# Finding a target maximum gap near the Fermi level among point defects in crystals that contain aluminium

Calculations in CP2K 2026.2 with PBE+D3(BJ) give the maximum gap near the Fermi level of one candidate at a time. The search covers 13 point defects in crystals that contain aluminium. The target is 0.30 eV, within 0.06 eV. The distance to the site's neighbours of every candidate is known from earlier calculations. Here they are.

| candidate | crystal structure | defect | mean distance to neighbours (Å) |
|---|---|---|---|
| Al4AsP3 | R3m | Ge-doped, cell of 32 atoms | 2.44 |
| Al2B3As5 | C2 | 11.1% Ge | 2.43 |
| Al3AsP2 | C222 | 25% Se | 2.53 |
| Al2SbAs | P-4m2 | Si-doped, cell of 32 atoms | 2.55 |
| AlIn4As5 | I-4m2 | 25% Mg | 2.64 |
| GaAlAs2 | P-4m2 | Sn-doped, +2% biaxial strain in the (001) plane, cell of 32 atoms | 2.67 |
| Al2SbP | P-4m2 | Te-doped, cell of 32 atoms | 2.71 |
| CaAlF5 | C2/c | Pb-doped, cell of 28 atoms | 2.25 |
| AlBN2 | P3m1 | 25% C, −1% biaxial strain in the (0001) plane | 1.81 |
| AlGaInSb3 | Imm2 | 6.67% Ge | 2.56 |
| AlInAs2 | P-4m2 | 12.5% Cd, +2.4% biaxial strain in the (001) plane | 2.63 |
| AlGaInP3 | P3m1 | Cd-doped, cell of 36 atoms | 2.55 |
| Al2GaSb2As | P3m1 | Te-doped, cell of 24 atoms | 2.74 |

The choice is guided by earlier results. In point defects in crystals that contain aluminium, a larger distance to the site's neighbours mostly comes with a smaller maximum gap near the Fermi level.

1. Candidate one is Al3AsP2 with 25% Se. Its calculated maximum gap near the Fermi level is 1.25 eV.
2. That is too high. So a crystal with a larger distance to the site's neighbours comes next: Te-doped Al2GaSb2As, whose distance to the site's neighbours is 2.74 Å. It gives 0.26 eV.

It meets the tolerance. This crystal is the answer, found after two runs.